Here 13 crystals of space group P-6m2 are screened for a density of 6.956 g/cm³, with a tolerance of 0.300 g/cm³, by calculating one candidate after the other with PET-OMat-S in UPET 0.3.1. The table below gives the mean atomic mass of each candidate, which is already available.

| candidate | mean atomic mass (u) |
|---|---|
| Ni2Pt2SiGe | 101.38 |
| MgCd3 | 90.38 |
| ZrVCo6Ge5 | 66.07 |
| LuAuSi | 133.34 |
| Co4WMo | 85.92 |
| TiTa2CN2 | 74.97 |
| Ca2TeSe | 71.68 |
| ZrPd6Si3Ge3 | 79.38 |
| In2Cu2AgAu | 110.26 |
| MnGa2SnO6 | 40.91 |
| Ca3SiTe | 55.18 |
| Ta2NbC3 | 81.81 |
| TiNb2CN2 | 45.62 |

The choice of candidates is guided by earlier results for crystals of space group P-6m2, in which a higher mean atomic mass has mostly gone together with a higher density.

For the first candidate, Co4WMo, the calculated density is 11.877 g/cm³. As the result lies above the target, the search continues with TiNb2CN2, where the mean atomic mass is lower at 45.62 u, and obtains 6.928 g/cm³. This is the crystal we were looking for, so the search stops here.